**Tuning the mean nearest-neighbour distance of Pt7IrSi8 (Pm) by biaxial strain in the (100) plane**

At which biaxial strain in the (100) plane does the mean nearest-neighbour distance of Pt7IrSi8 (Pm) come to 2.4094 Å, within 0.0010 Å? Calculations with r2SCAN, run in VASP, are used to settle this. Calculations are limited to a fixed set of settings, namely -3, -1.5, 0, +1.5 and +3 %.

The first run, at 0 %, gives 2.4138 Å. The value obtained so far is too high. Because stretching a crystal usually moves its atoms apart, the search moves to -3 %, which gives 2.3956 Å. The results at -3 % and 0 % lie on opposite sides of the target. The run at -1.5 %, placed between them, returns 2.4094 Å. The run at -1.5 % gives 2.4094 Å, which meets the target of 2.4094 Å. In total, three runs were needed.